We look for the biaxial strain in the (001) plane at which ZrMo2 (cubic Laves) has a maximum zone-centre phonon frequency without LO shift of 303.63 cm⁻¹. A result within 1.00 cm⁻¹ of this counts as a match. All runs use EAM in LAMMPS 22 Jul 2025. Only the following settings are open to us for calculations: -0.8, 0, +0.8 and +1.6 %. Any answer must come from one of these.

The first run, at +0.8 %, gives 306.34 cm⁻¹. The value is above the target. With only one result, we do not yet know which direction lowers it, so we try +1.6 % next and get 301.26 cm⁻¹. The search stops here with no match. A straight line between the results for +0.8 % and +1.6 % reaches 303.63 cm⁻¹ at about +1.23 %, but those two neighbouring settings are the nearest we can use, and neither result is within the tolerance. The closer one is +1.6 %, at 301.26 cm⁻¹.